I looked for a Debye temperature of 755.8 K, within 20.0 K, among 11 crystals of space group R-3. Each candidate was calculated in turn, using PBEsol in VASP.

From earlier calculations, the candidates have the following volumes per atom.

| candidate | volume per atom (Å³) |
|---|---|
| AlGaIn2O6 | 10.53 |
| CaPbO3 | 14.42 |
| TaNbAg2O6 | 11.94 |
| MgTiSe3 | 21.66 |
| SrSnB2O6 | 11.92 |
| CaSnB2O6 | 11.03 |
| AlGaO3 | 9.14 |
| MgHfO3 | 11.34 |
| MgSnB2O6 | 9.62 |
| La2MnCdO6 | 12.74 |
| LiBiH6 | 9.78 |

For crystals of space group R-3, earlier results show a clear trend. A larger volume per atom usually means a lower Debye temperature. So I picked candidates with that in mind. The first candidate was MgHfO3. Its Debye temperature came out at 484.2 K. That falls short. A crystal with a smaller volume per atom should help, so I ran AlGaO3, whose volume per atom is 9.14 Å³. It gave 749.3 K. This one fits, so I stopped here.